Which biaxial strain in the (0001) plane gives the wanted minimum direct gap for Al2GaAs3 (P3m1)

I want the biaxial strain in the (0001) plane at which the minimum direct gap of Al2GaAs3 (P3m1) reaches 1.82 eV, within 0.02 eV. I calculate it with GLLB-SC in GPAW 26.7.0. Before computing the values, I relaxed the structures with r2SCAN. I can only run the calculation at 0, +0.5, +1 and +1.5 %.

First run, at 0 %: 1.92 eV. Since the first run sat at an extreme setting and gave too high a value, only one direction is left to search. The next run used +0.5 %. It gave 1.81 eV. This result is within the tolerance, so no further runs are needed.